## Selection of crystals of three elements by formation energy

Which of 14 crystals of three elements has a formation energy of -3.9400 eV/atom, within 0.1000 eV/atom? The formation energy is calculated for one candidate at a time with HSE06 in VASP. The table lists the known mean atomic mass of every candidate.

| candidate | structure | mean atomic mass (u) |
|---|---|---|
| BaMgF4 | Cmc2_1 | 39.6 |
| CeSnO4 | P4/mmm | 53.8 |
| Li2SnTe3 | Cc | 85.9 |
| CoPtSi | half-Heusler | 94.0 |
| MgGeS3 | R-3 | 38.6 |
| GaIn6Sb7 | R3 | 115.1 |
| Zn6TeS5 | P31m | 56.7 |
| MnBe3Se4 | P-43m | 49.7 |
| Ba2SO | Cc | 80.7 |
| Zn2SeO | P-4m2 | 56.4 |
| Ba3SnO4 | Amm2 | 74.3 |
| HfZnO3 | R-3 | 58.4 |
| AgSbS | Pnma | 87.2 |
| Al2SbAs | P3m1 | 62.7 |

In earlier results for crystals of three elements, those with a higher mean atomic mass mostly showed a higher formation energy. Candidates are chosen with this in mind.

1. The first calculation, of Ba3SnO4, yields -2.3097 eV/atom.
2. The value is too high. BaMgF4 is calculated next, because its mean atomic mass of 39.6 u is lower. The result is -3.8868 eV/atom.

This meets the target of -3.9400 eV/atom within the tolerance, so the crystal is the one looked for.